Task: among 11 crystals of space group P4mm that contain germanium, locate one whose Fermi velocity lies within 0.2 ×10⁵ m/s of 5.7 ×10⁵ m/s. Each candidate gets its own PBEsol calculation in VASP.

The table lists the volume per atom of every candidate, taken from earlier calculations.

```
candidate  volume per atom (Å³)
PtRuSiGe                 14.363
Pd2SiGe                  14.665
CoPdSiGe                 13.181
PtIrSiGe                 14.645
CoPtSiGe                 13.422
IrRuSiGe                 13.409
Pt2SiGe                  15.042
TaIrRuGe                 14.610
CoNiSiGe                 11.837
PdPtGe2                  15.570
NiIrSiGe                 13.223
```

Within crystals of space group P4mm that contain germanium, earlier results show that a larger volume per atom mostly means a higher Fermi velocity. The search relies on this rule for these crystals only. Starting candidate CoPdSiGe. Result: 3.4 ×10⁵ m/s. Below target, so a larger volume per atom is next: PtRuSiGe (14.363 Å³) gives 3.1 ×10⁵ m/s. The value for PtRuSiGe drifts away from the target. The volume per atom guides the search only in part, and we proceed. Since the value is too low, we try PdPtGe2, which has a larger volume per atom (15.570 Å³). Result: 9.4 ×10⁵ m/s. From the last two results, a straight line places the target at a volume per atom of about 14.861 Å³. Pt2SiGe, with 15.042 Å³, lies closest and yields 7.8 ×10⁵ m/s. We fit a straight line to the last two results and find a volume per atom of about 14.349 Å³. Among the rest, TaIrRuGe (14.610 Å³) is nearest. It gives 5.7 ×10⁵ m/s. The result meets the target of 5.7 ×10⁵ m/s, so this crystal is the answer.